## Finding a crystal with a given density among crystals of space group P4/mmm

We have 12 crystals of space group P4/mmm. We look for one with a density of 4.408 g/cm³, within 0.400 g/cm³. Each candidate is calculated separately with PBE, using VASP. The table lists the known mean atomic mass of each candidate.

| candidate | mean atomic mass (u) |
|---|---|
| BBiTe3 | 120.52 |
| Hf3F | 138.62 |
| Ga2GeSe2 | 74.00 |
| GaO4 | 26.74 |
| Al3Si2F | 26.02 |
| PtB | 102.95 |
| Ca3As | 48.79 |
| NbSnS4 | 56.64 |
| Ti5Si | 44.57 |
| Al4CoNi3 | 42.87 |
| SrTlW | 158.61 |
| SrAuN2 | 78.15 |

What do earlier results tell us? For crystals of space group P4/mmm, the density is mostly higher when the mean atomic mass is higher. We pick candidates with this in mind. For Ca3As, the first candidate, we get 1.830 g/cm³. The value is below the target. The next candidate should have a higher mean atomic mass. We take SrAuN2, whose mean atomic mass is 78.15 u. The result is 8.999 g/cm³. Fit a straight line to the last two results. The target then lies at a mean atomic mass of roughly 59.35 u. So we take NbSnS4, whose mean atomic mass is 56.64 u. It gives 4.649 g/cm³. This is the crystal sought. We found it after three runs.